Among 13 crystals that contain sulfur, we looked for one with an electronic permittivity of 6.17, within 0.20. The electronic permittivity was calculated with r2SCAN in the unnamed code, candidate by candidate. We started from earlier results. The table gives the minimum direct gap for each candidate.

| candidate | structure | minimum direct gap (eV) |
|---|---|---|
| Zn7CdS8 | P3m1 | 2.159 |
| Zr2SN2 | P6_3/mmc | 1.973 |
| Na2AlGaS4 | I-4 | 3.797 |
| HfSO | P2_13 | 4.003 |
| Ga2SiS | I-42d | 1.866 |
| Sr2Cu2SeSF2 | P4mm | 1.895 |
| CuAg2PS4 | I-4 | 1.610 |
| Be2InCuS4 | I-42m | 2.060 |
| ZnCu2SiS4 | Pmn2_1 | 1.787 |
| Al2Au2SeS3 | C2 | 2.641 |
| AlAgS2 | P6_3/mmc | 2.257 |
| La4TeSO4 | Cmmm | 2.855 |
| Be4S3O | P-43m | 2.979 |

The choice followed earlier results for crystals that contain sulfur. In these, the electronic permittivity was mostly lower where the minimum direct gap was larger.

The first candidate was Zn7CdS8. Its electronic permittivity came out as 5.46. The result was below the target. We chose Ga2SiS, whose minimum direct gap was smaller at 1.866 eV. It gave 10.21. The linear estimate gave a minimum direct gap of about 2.115 eV. Be2InCuS4, at 2.060 eV, was the nearest candidate left. Its result was 6.12. That result lay within the tolerance. This was the crystal looked for, found after three runs.